# Screening crystals that contain fluorine for a chosen shear modulus

Among 13 crystals that contain fluorine, we are looking for one with a shear modulus of 15 GPa, within 2 GPa. We compute the shear modulus for one crystal after another, using SevenNet-l3i5+D3(BJ) in SevenNet.

Each candidate's formation energy is already known from earlier calculations, and the table collects them:

```
candidate              formation energy (eV/atom)
CsRbSnF6 (P-3m1)                          -2.8630
LiCd5O3F5 (R3m)                           -1.7669
Ba2SrPbI2Cl2F4 (Pm)                       -2.8901
SiH22C16Br6N2F2 (P-1)                     -0.3531
Na2InH4O4F (P4/nmm)                       -1.4964
YScF6 (P-3m1)                             -4.0209
Li3AgF4 (R-3m)                            -2.5258
ZrHfCl4F4 (P2)                            -2.7705
YTaBr7F (P1)                              -1.7108
RbY2AgF8 (P2_1/m)                         -3.4267
Na3ZrF8 (Cmcm)                            -2.9901
MgZnF4 (I4_1md)                           -2.9805
Mg3ZnF8 (Pmmm)                            -3.2962
```

We can use a trend from earlier results: among crystals that contain fluorine, when the formation energy goes up, the shear modulus mostly goes down. So when the shear modulus should be lower, we pick a candidate whose formation energy is higher.

We start with CsRbSnF6, and its shear modulus comes out as 11 GPa. This is below the target. The next crystal is Na3ZrF8, whose formation energy of -2.9901 eV/atom is lower. It gives 14 GPa. So this crystal is the one we wanted, and we are done.